## Screening of crystals of space group P3m1 for a specified effective hole mass

We sought to identify which of 14 crystals of space group P3m1 has an effective hole mass of 1.010 mₑ, to within 0.040 mₑ, by calculating the effective hole mass of one candidate at a time with PBEsol in GPAW 26.7.0.

Prior calculations have established the band gap of all the candidates, and we summarise them as follows.

| candidate | band gap (eV) |
|---|---|
| Mg3ZnO4 | 2.1 |
| MgZn5Te3S3 | 0.4 |
| HgPbS2 | 0.7 |
| BeCd2Te2Se | 0.6 |
| MgZnCd4Te4Se2 | 0.5 |
| Mg3CdO4 | 1.2 |
| MgZnCd2Se4 | 0.8 |
| Cu2ICl | 0.4 |
| AlAgS2 | 1.8 |
| Y2ScAl3N6 | 2.4 |
| AlGa5As6 | 0.5 |
| MgHgSe2 | 0.3 |
| Mg2Cd2TeS3 | 0.4 |
| MgCdTe2 | 1.3 |

In previous work on crystals of space group P3m1, crystals with a larger band gap were found for the most part to have a larger effective hole mass. This observation informed the order in which candidates were examined.

The first candidate, AlAgS2, gave an effective hole mass of 0.690 mₑ.

Since the value was too low, Mg3ZnO4 was calculated next, its band gap of 2.1 eV being larger. The result was 1.008 mₑ.

This crystal thus satisfies the target of 1.010 mₑ and concludes the search.